For BiS2 (C2/m), the strain along [100] under uniaxial stress required to bring the uniaxial stress to 0.7 GPa, within 0.1 GPa, was established by a series of PBEsol calculations with VASP 6.6.1. Only the settings -1.6, -0.8, +0.8 and +1.6 % could be sampled in the calculations.

At +1.6 %, a value of 1.4 GPa was obtained. The value obtained so far was too high. Since more stretching needs more tensile stress, the search moved to -0.8 %, which gave -0.7 GPa. A linear estimate from the previous two runs suggests +0.80 %. Accordingly, +0.8 % was chosen as the nearest available setting, yielding 0.7 GPa. With this value, the target is reproduced within the tolerance, and the search was terminated.

For reference, the runs discussed above are tabulated below in the order in which they were made.

```
strain (%)	uniaxial stress (GPa)
1.6	1.4
-0.8	-0.7
0.8	0.7
```